### Finding the biaxial strain in the (010) plane that gives RuWO4 (Cmmm) the wanted density

For RuWO4 (Cmmm), we look for the biaxial strain in the (010) plane at which the density comes to 9.185 g/cm³, allowing 0.030 g/cm³ either way. We use PBEsol in GPAW for each calculation. The available settings are -2, -1, 0, +1 and +2 %, and runs can only be done at these values.

At 0 %, the first calculation gives 9.033 g/cm³.

So far the value is too low. Here some physics helps: stretching a crystal usually lowers its density. Following that, we try -1 % and get 9.181 g/cm³.

This falls within the tolerance, so the search is finished.